The question here is at which biaxial strain in the (0001) plane the volume per atom of InNi2Ag3 (P-6m2) reaches 15.96 Å³, within 0.03 Å³, and we answer it with r2SCAN calculations in VASP. Now, runs can be done at -1, 0, +1 and +2 %, but not at any other setting.

The first run is at 0 %, and it comes out at 15.78 Å³. What we have so far is too low. Physics helps here: stretching a crystal usually gives it more volume. Following that, the next setting is +1 %, and it gives 15.96 Å³. So we have hit the target of 15.96 Å³ within the tolerance, and it took two runs in total.